Goal: find, among 12 cadmium-doped crystals, a crystal whose substitution energy is 5.1 eV give or take 0.2 eV. Method: PET-OMat-S, code: UPET, one crystal per run.

From earlier calculations we already know the distance to the site's neighbours of every candidate. Here they are:

| candidate | crystal structure | defect | mean distance to neighbours (Å) |
|---|---|---|---|
| Bi | R-3m | Cd-doped, cell of 32 atoms | 3.3504 |
| ScBiSb2Se6 | – | Cd-doped, sheet, cell of 40 atoms | 3.2291 |
| NbN | WC type | Cd-doped, cell of 36 atoms | 2.3738 |
| Ag | fcc | Cd-doped, cell of 27 atoms | 2.9519 |
| Cu3Ag3Au2 | P4mm | Cd-doped, cell of 32 atoms | 2.8070 |
| SnO2 | Pbcn | Cd-doped, cell of 24 atoms | 2.2351 |
| ScN | rock salt | Cd-doped, cell of 54 atoms | 2.3889 |
| NaMo3S3 | P6_3/m | Cd-doped, cell of 28 atoms | 3.3402 |
| In3TlN4 | P3m1 | Cd-doped, cell of 32 atoms | 2.2678 |
| GaInTe2 | I4/mcm | Cd-doped, cell of 32 atoms | 2.8700 |
| Al2GaN3 | P3m1 | Cd-doped, cell of 24 atoms | 2.1757 |
| Al2CoCu | P4/mmm | Cd-doped, cell of 32 atoms | 2.7706 |

To pick candidates we lean on earlier results for cadmium-doped crystals: those with a larger distance to the site's neighbours mostly have a lower substitution energy.

First up is Cd-doped NbN, with a result of 4.4 eV.

The result is below the target. We move to a smaller distance to the site's neighbours and pick Cd-doped SnO2 (2.2351 Å), which gives 5.2 eV.

That is within the tolerance, so this is the crystal we were looking for.